We searched 14 crystals that contain germanium for a crystal whose maximum zone-centre phonon frequency without LO shift equals 219.0 cm⁻¹ to within 30.0 cm⁻¹, calculating one candidate at a time with r2SCAN in the unnamed plane-wave code.

The table below lists the mean atomic mass, known in advance for each candidate.

```
candidate,mean atomic mass (u)
Cd2SiGeN4 (I-4),47.70
TaWSi2Ge2 (P4/mmm),94.37
MgGeBi2 (I-42d),128.72
K4GeCS6 (P-62m),36.12
GeSe2 (C222_1),76.86
Mg2SiGeO6 (C2/m),24.53
Si2GeN4 (P1),26.40
MgAg2GeSe4 (I-4),78.57
Ge3Sb4 (P31c),100.70
Ge2Sn (P-3m1),87.99
Si9Ge3N16 (P1),24.81
Si3GeO8 (Immm),23.74
Cu2GePbS4 (I-4),66.90
Si3GeO8 (C2/m),23.74
```

Earlier results for crystals that contain germanium showed that those with a higher mean atomic mass mostly had a lower maximum zone-centre phonon frequency without LO shift. This guided the choice of candidates. Starting with Si3GeO8 (C2/m), we obtained 931.0 cm⁻¹. The value was above the target. A crystal with a higher mean atomic mass, Ge3Sb4 at 100.70 u, was calculated next and yielded 215.5 cm⁻¹. This value agreed with the target of 219.0 cm⁻¹ within the tolerance, and the crystal was taken as the one sought.